The objective is to find, among 15 films with (100) faces, a crystal whose work function is 4.35 eV within 0.03 eV. Each candidate is calculated separately with PBEsol in GPAW 26.7.0.

The candidates and their mean nearest-neighbour distance, as obtained in earlier calculations, are listed in the table below.

| candidate | crystal structure | film | mean nearest-neighbour distance (Å) |
|---|---|---|---|
| SrAg2As2(100) | P4/nmm | 11.0 Å | 2.72 |
| Al4CuAu(100) | I422 | 12.3 Å | 2.54 |
| Al6Ga(100) | C2/m | 14.1 Å | 2.79 |
| ZrGe(100) | NiAs type | 7.5 Å | 2.67 |
| CaCoAgAs2(100) | I-4m2 | 6.2 Å | 2.50 |
| Si3Ge2C(100) | I-4m2 | 7.2 Å | 2.14 |
| WP2(100) | C2/m | 11.1 Å | 2.40 |
| TiNbSi4(100) | Amm2 | 3.5 Å | 2.47 |
| V3B4(100) | Immm | 5.9 Å | 1.93 |
| KMg3Hg2Bi3(100) | – | 7 Å, Hg at the surface | 3.05 |
| TiTa(100) | Cmmm | 8.1 Å | 2.73 |
| TiSi(100) | Cmmm | 7.2 Å | 2.62 |
| RuO2(100) | rutile | 8.9 Å | 1.91 |
| Be3Ni(100) | I4/mmm | 4.7 Å | 2.16 |
| Al2Ga(100) | C2/m | 14.1 Å | 2.83 |

The selection relies on a trend seen in earlier results for films with (100) faces: those with a larger mean nearest-neighbour distance mostly have a smaller work function. The initial candidate is WP2(100), which gives 4.72 eV. Since the result exceeds the target, the next candidate should have a larger mean nearest-neighbour distance. This is ZrGe(100) (2.67 Å), which gives 4.10 eV. Drawing a straight line through the two most recent results gives a mean nearest-neighbour distance of roughly 2.56 Å. Among those left, Al4CuAu(100) (2.54 Å) is nearest and yields 4.37 eV. This is the crystal in question, and no further candidates are examined.